The following question is considered: at which share of Si replaced by Ge is a lattice parameter a of 4.48 Å obtained for CoSi (P2_13), within 0.01 Å? It is answered by calculations with PBE in the unnamed code. The settings open to calculation are restricted to 0, 25, 50, 75 and 100 %.

A value of 4.43 Å results from the first run, at 0 %.

The first run was made at the outermost setting available, and the value it gave lies below the target. Only settings on one side therefore remain, and the next run is made at 25 %, which gives 4.48 Å. The deviation from the target of 4.48 Å is within the tolerance, so the search stops here, after two runs in all.